# Solution: tuning the band gap of CaZn2O3 (P3m1) through the pressure

The task is to find the pressure that brings the band gap of CaZn2O3 (P3m1) to 2.53 eV within 0.01 eV. I use G0W0@PBE in ABINIT 10.8.3 for each run. I took the crystal structures from earlier relaxations with PBEsol. For the calculations, I am limited to 0, 3, 6 and 12 GPa.

The first run, at 0 GPa, gives 2.33 eV. I began with the setting at the end of the range. The value there is too low, so the remaining candidates all lie on one side, and I continue with 3 GPa, which gives 2.40 eV. A straight line through the last two runs reaches the target at about 8.6 GPa. The nearest available setting is 6 GPa, which gives 2.45 eV. From the last two points, a straight line gives roughly 10.8 GPa. The closest setting I can use is 12 GPa, and it gives 2.53 eV. This satisfies the tolerance, so no further run is needed.